This search looks for the share of Si replaced by Ge at which Si2N2O (Cmc2_1) reaches a lattice parameter c of 4.864 Å, within 0.010 Å. I ran the calculations with MACE-MPA-0+D3(BJ) in MACE. The available settings are limited to 0, 25, 50, 75 and 100 %, and I have no runs at any other value.

Starting point: 100 %, result 5.138 Å. I started at the end of the available range and got a value that was too high. That leaves only the settings on one side, and I continued with 50 %, which gave 4.991 Å. From a straight line through the last two runs I expected the target near 7 %. The run at 0 %, the nearest setting, gave 4.861 Å. The result lies within the tolerance of the target, so no further runs are needed.